A search over pressure for a target minimum direct gap in SrIBr (P4/nmm)

We want to find the pressure at which SrIBr (P4/nmm) has a minimum direct gap of 4.250 eV, to within 0.006 eV. The calculations are done with HSE06+D3(BJ) in VASP. The calculations used structures that had first been relaxed with PBE. The runs can only be carried out at the following settings: 0, 0.5, 1 and 1.5 GPa.

The first run, at 0.5 GPa, gives 4.210 eV. The result lies below the target. Since one run gives no direction, we probe at 1 GPa and get 4.170 eV. The last two runs, joined by a straight line, point to roughly 0.00 GPa. At 0 GPa, the nearest setting available, the result is 4.251 eV. That is close enough to the target, and no further run is needed.